**Matching a desired density within crystals of three elements**

From a pool of 8 crystals of three elements, one candidate at a time is calculated with PET-OMat-S in UPET 0.3.1, with the goal of finding a density of 8.96 g/cm³ to within 0.20 g/cm³.

Each candidate is listed below together with its mean atomic mass, which is known beforehand.

```
candidate  structure  mean atomic mass (u)
Ni3Ag2P         R-3m                  70.5
AlIn2P3        P-3m1                  58.3
CaNi2P2       I4/mmm                  43.9
LiNbO3          P4mm                  29.6
Mg2AgGe        F-43m                  57.3
ScTaC2          R-3m                  62.5
V6BC3           Amm2                  35.2
Zr3SiC4       P6_3mc                  43.7
```

The choice of candidates is guided by the observation, from earlier results for crystals of three elements, that a higher mean atomic mass tends to coincide with a higher density. We begin with AlIn2P3, for which the density is 4.97 g/cm³. As this falls short of the target, a crystal with a higher mean atomic mass is chosen next: Ni3Ag2P, with 70.5 u, which gives 8.92 g/cm³. The result agrees with 8.96 g/cm³ within the tolerance, so this crystal is the one sought.